## Selecting from crystals of space group P-4m2 a crystal with a wanted minimum direct gap

Which of these 11 crystals of space group P-4m2 reaches a minimum direct gap of 1.4 eV, within 0.1 eV? Candidates are calculated singly with r2SCAN in VASP. Before these calculations, the crystal structures were relaxed with PBE.

The candidates, with their known mean atomic mass:

| candidate | mean atomic mass (u) |
|---|---|
| Zn2HgSn3P6 | 72.8 |
| NbBiO4 | 61.0 |
| HfTiO4 | 48.4 |
| ZrTiSe4 | 75.8 |
| TiGeO4 | 30.7 |
| Zr2HfTiO8 | 44.7 |
| ZrTiS4 | 44.6 |
| Zn2PCl | 49.3 |
| SiSnC2 | 42.7 |
| Hf3GeO8 | 61.3 |
| ZrTiO4 | 33.8 |

Earlier results for crystals of space group P-4m2 show that a higher mean atomic mass mostly goes with a smaller minimum direct gap. This guides the choice.

First, HfTiO4. Its minimum direct gap comes out as 2.8 eV. To bring the value down, we choose a higher mean atomic mass. Zn2HgSn3P6 has 72.8 u and gives 0.3 eV. A straight line through the last two results puts the target at a mean atomic mass of about 62.1 u. Of the crystals left, Hf3GeO8 comes nearest (61.3 u), and it gives 1.4 eV. This crystal meets the tolerance and ends the search.